The target is a band gap of 0.40 eV for TaCuS3 (Pnma), with an accepted deviation of 0.01 eV. The required biaxial strain in the (001) plane is found from a series of PBEsol calculations in VASP. Runs are possible at the following settings only: -1, 0, +1 and +2 %.

Starting at 0 %, the first result is 0.33 eV. Because a single run gives no indication of how the setting should be changed to raise the value, a second run is performed at −1 %. The result is 0.23 eV. From a linear estimate based on the last two results, the target is expected near +0.7 %. The closest setting that can be used is +1 %, where 0.40 eV is obtained. This is within the tolerance around the target of 0.40 eV, and the search is ended after three runs.